Among 12 crystals of space group Pm-3m, the aim was to find one with a bulk modulus of 236 GPa, within 8 GPa. Each candidate was calculated separately with PBE in VASP.

From earlier calculations, the mean nearest-neighbour distance of every candidate was already known. These values are listed below.

```
candidate	mean nearest-neighbour distance (Å)
Pb4Te3S	3.2226
Sc4Se3N	2.6424
ScAl3N4	2.1092
ScGa3N4	2.1795
ScIn3N4	2.3340
BaCa3S	3.1420
Si	2.5310
Na8S3O	2.6551
Ti3TlN	2.2803
Zr4C3N	2.3411
Mn4P	2.3359
Ti3TaC4	2.1880
```

For crystals of space group Pm-3m, earlier results had shown that a larger mean nearest-neighbour distance mostly went with a lower bulk modulus. The next candidate was chosen with this in mind. The first candidate was Si, with a calculated bulk modulus of 102 GPa. The value was too low. The next candidate therefore had a smaller mean nearest-neighbour distance: ScAl3N4, with 2.1092 Å, which gave 229 GPa. This was the crystal that was being looked for, so the search ended.